# Screening crystals of space group Cmmm that contain silicon by maximum zone-centre phonon frequency without LO shift

Which of 8 crystals of space group Cmmm that contain silicon has a maximum zone-centre phonon frequency without LO shift of 409 cm⁻¹, within 20 cm⁻¹? We calculated the maximum zone-centre phonon frequency without LO shift one candidate at a time with PET-OMat-S in UPET. From earlier calculations, the candidates have the following values of volume per atom.

| candidate | volume per atom (Å³) |
|---|---|
| VNi3Si8 | 13.8 |
| TiSiO4 | 9.4 |
| SnSiO4 | 10.2 |
| ZrHfCo4Si4 | 13.5 |
| MnSiO4 | 8.8 |
| VW2MoSi8 | 13.5 |
| NiRu3Si8 | 14.8 |
| CoPd3Si8 | 15.3 |

Since crystals of space group Cmmm that contain silicon with a larger volume per atom have mostly shown a lower maximum zone-centre phonon frequency without LO shift in earlier results, the candidates are chosen with this in mind.

The search began with ZrHfCo4Si4, with a result of 499 cm⁻¹.

This is too high, so we turned to a crystal with a larger volume per atom: NiRu3Si8, whose volume per atom is 14.8 Å³, gives 355 cm⁻¹.

A linear estimate from the last two results points to a volume per atom of about 14.3 Å³. Among those left, VNi3Si8 (13.8 Å³) is closest, with a result of 415 cm⁻¹.

The result falls within the tolerance, so this is the crystal the search was looking for.